Our target is a Debye temperature of 474 K, with a tolerance of 9 K, somewhere among 11 crystals that contain silicon. We calculate the candidates one by one with SevenNet-l3i5 in SevenNet. Earlier calculations have already provided the mean nearest-neighbour distance of these candidates. They are listed here.

| candidate | structure | mean nearest-neighbour distance (Å) |
|---|---|---|
| VCo2PdSi2 | P2_1/m | 2.3425 |
| Hf2SiSnO8 | Immm | 1.9235 |
| TaIr2MoSi2 | Pmc2_1 | 2.4676 |
| HfNiRuSi2 | Cccm | 2.4202 |
| Fe2SiGe3 | I4mm | 2.4040 |
| NiIr3Si3Ge | Pm | 2.4088 |
| LiSiBSe4 | I-4 | 2.1968 |
| ZrSiC2 | R3m | 1.9932 |
| BaMg4Si3 | P4/mmm | 2.7842 |
| Si4Ge3SnC2 | Cm | 2.0716 |
| Ni2IrSi6 | I4/mmm | 2.3692 |

Earlier results for crystals that contain silicon show that those with a larger mean nearest-neighbour distance mostly have a lower Debye temperature. This guides which candidate to try next.

First up is Si4Ge3SnC2, with a result of 348 K. That is too low, so the next candidate has a smaller mean nearest-neighbour distance: Hf2SiSnO8, with 1.9235 Å. It gives 528 K. A linear estimate based on the last two results points to a mean nearest-neighbour distance of about 1.9679 Å. The nearest candidate still available is ZrSiC2, with 1.9932 Å. It gives 480 K. Its result is within the tolerance, so the search stops here with this crystal as the answer.